Among 13 crystals that contain niobium, one with a formation energy of −1.329 eV/atom (tolerance 0.100 eV/atom) is sought. Candidates are calculated one by one using LAK in VASP.

Values of mean atomic mass, available for all candidates, are given in the following table.

| candidate | mean atomic mass (u) |
|---|---|
| TiTaNbN3 (Imm2) | 60.62 |
| Ta3NbC4 (Pm-3m) | 85.47 |
| BaSrScNbO6 (R3) | 45.88 |
| LaNbO4 (P-4m2) | 49.30 |
| NbBi (I4_1md) | 150.94 |
| K2TaNbO6 (P4/mmm) | 44.80 |
| NbAlRu2 (Heusler) | 80.51 |
| NbWSi3Ge (Cm) | 72.27 |
| Li2TaNbO6 (R3) | 38.37 |
| NbPO5 (P4/nmm) | 29.12 |
| NbAs2 (C2/m) | 80.92 |
| NbAlO4 (P-4m2) | 30.65 |
| KSrZrNbO6 (F-43m) | 40.68 |

Earlier results for crystals that contain niobium show that those with a higher mean atomic mass mostly have a higher formation energy. This guides the choice of candidates. Run 1: K2TaNbO6, −2.958 eV/atom. Below target. The next candidate, Ta3NbC4, has a higher mean atomic mass of 85.47 u and returns −0.662 eV/atom. A straight line through the last two results puts the target at a mean atomic mass of about 73.66 u. Of the remaining candidates, NbWSi3Ge (72.27 u) is nearest. It gives −0.189 eV/atom. The result for NbWSi3Ge moved away from the target, against the rule of thumb. Mean atomic mass is therefore not the only factor. The search continues. Since the result is above target, BaSrScNbO6 is chosen for its lower mean atomic mass of 45.88 u. It gives −3.417 eV/atom. By a linear estimate the target corresponds to a mean atomic mass of about 62.95 u. The nearest remaining candidate, TiTaNbN3 (60.62 u), gives −1.281 eV/atom. This is the crystal that was looked for, and the search ends.